Here's the question: at which biaxial strain in the (001) plane does the volume per atom of Zr2SO3 (Pmm2) reach 17.18 Å³, to within 0.02 Å³? We answer it with PET-OMat-S calculations in UPET. Here the choice is fixed in advance: a run is possible at -2, -1, 0, +1 and +2 % and at no other setting.

The first run, at -1 %, gives 16.82 Å³. So far the result is too low. We know that stretching a crystal usually gives it more volume. That points us to 0 %, which comes out at 16.93 Å³. From a linear estimate based on the last two runs, the target should be near +2.3 %, so the next run is at +2 %, the nearest available, giving 17.18 Å³. Here the result is inside the tolerance, and the search is done after three runs.